Among 8 crystals that contain oxygen, we look for a degree of spin polarisation near the Fermi level of 27 %, within 2 %. Calculations with PBEsol in GPAW handle one candidate at a time. The atomic positions and cells come from an earlier relaxation with r2SCAN. The mean atomic mass of each candidate is known in advance, as the table shows:

| candidate | structure | mean atomic mass (u) |
|---|---|---|
| Fe2O3 | R-3c | 31.94 |
| InFeO3 | R3c | 43.73 |
| TaFePb2O6 | Pmm2 | 74.72 |
| VPbO3 | P4mm | 61.23 |
| Ba2CoWO6 | Fm-3m | 61.34 |
| CoWPb2O6 | Fm-3m | 75.32 |
| NbFePb2O6 | P4/mmm | 65.91 |
| Ba2NbFeO6 | P4/mmm | 51.94 |

For crystals that contain oxygen, the mean atomic mass and the degree of spin polarisation near the Fermi level tend to rise together. Earlier results show that a higher mean atomic mass mostly means a higher degree of spin polarisation near the Fermi level. The search follows that hint.

We start with NbFePb2O6. The calculation gives 41 %. This is above the target. A candidate with a lower mean atomic mass should help, and VPbO3 has one, at 61.23 u. Its result is 100 %. The result for VPbO3 moved away from the target, against the rule of thumb. So the mean atomic mass is not all that counts. The search goes on. A lower mean atomic mass should lower the result, so we calculate Fe2O3, with 31.94 u, and find 26 %. That result is close enough to the target of 27 %. The search ends with this crystal.